Which of 10 crystals of four elements has an effective hole mass of 1.489 mₑ, within 0.100 mₑ? We calculate the effective hole mass for one candidate at a time with PBE in VASP 6.6.1.

For each candidate, earlier calculations supply the band gap, shown in the table that follows.

```
candidate            band gap (eV)
K2ZrZnO4 (F-43m)              1.82
ZnCd2HgS4 (P3m1)              0.62
SrLi3AlTe4 (P-43m)            1.43
Mg4ZnTe3S2 (R3m)              1.30
Sr3ZrTi2O9 (P4/mmm)           1.76
CrCuAsCl (R3m)                0.61
Zn4HgTeSe4 (Imm2)             0.37
CaMgTeSe (R3m)                1.85
ZrHfTi2O8 (P-1)               2.12
YBiTeO2 (I4mm)                0.76
```

Among crystals of four elements, a larger band gap mostly goes with a larger effective hole mass, according to earlier results. The search uses this to choose among the candidates. The first candidate is YBiTeO2, with an effective hole mass of 0.381 mₑ. Since the value is too low, the next choice is SrLi3AlTe4, with a larger band gap of 1.43 eV. The calculation returns 0.829 mₑ. Too low, so we turn to K2ZrZnO4, whose band gap of 1.82 eV is larger. It gives 3.247 mₑ. Since the value is too high, the next choice is Sr3ZrTi2O9, with a smaller band gap of 1.76 eV. The calculation returns 1.458 mₑ. With this result, the crystal matches the target, and the search finishes.